# The search for a given ionisation energy among films with (100) faces that contain oxygen

Among 13 films with (100) faces that contain oxygen, one with an ionisation energy of 2.01 eV within 0.10 eV is sought. Candidates are calculated one after the other with PBEsol using VASP.

Earlier calculations provide the mean nearest-neighbour distance for every candidate. These values are collected below.

| candidate | crystal structure | film | mean nearest-neighbour distance (Å) |
|---|---|---|---|
| In2O3(100) | C2/m | 5.8 Å | 2.0907 |
| AlGaO3(100) | C2/m | 17.5 Å | 1.8450 |
| AlPO4(100) | I-4 | 5.1 Å | 1.5774 |
| TiGeO4(100) | I-4m2 | 3.7 Å | 1.8271 |
| Sr2ScVO6(100) | I4/m | 5.5 Å | 1.9311 |
| Li2GeO3(100) | Cmc2_1 | 14.4 Å | 1.8014 |
| GeO2(100) | rutile | 6.6 Å | 1.8475 |
| MgZn5O6(100) | C2 | 9.7 Å | 1.9239 |
| Hf3S2O4(100) | – | 8 Å, S at the surface | 2.1073 |
| HfGeO4(100) | Cmmm | 13.1 Å | 1.9045 |
| Mg5ZnO6(100) | C2/m | 6.3 Å | 2.0946 |
| RbO(100) | Immm | 12.5 Å | 2.1194 |
| GeSnO4(100) | I-4m2 | 7.8 Å | 1.8906 |

In selecting candidates, use is made of the observation, based on earlier results for films with (100) faces that contain oxygen, that a larger mean nearest-neighbour distance is mostly associated with a lower ionisation energy. Starting with AlPO4(100), the calculated ionisation energy is 8.43 eV. To lower the result, a candidate with a larger mean nearest-neighbour distance is selected, namely Hf3S2O4(100) (2.1073 Å). It yields 6.58 eV. Since the result exceeds the target, the next candidate is chosen with a larger mean nearest-neighbour distance. This is RbO(100), with a mean nearest-neighbour distance of 2.1194 Å, and its calculation yields 1.96 eV. As this value is within the tolerance of the target, the search is concluded, and this crystal is the one sought.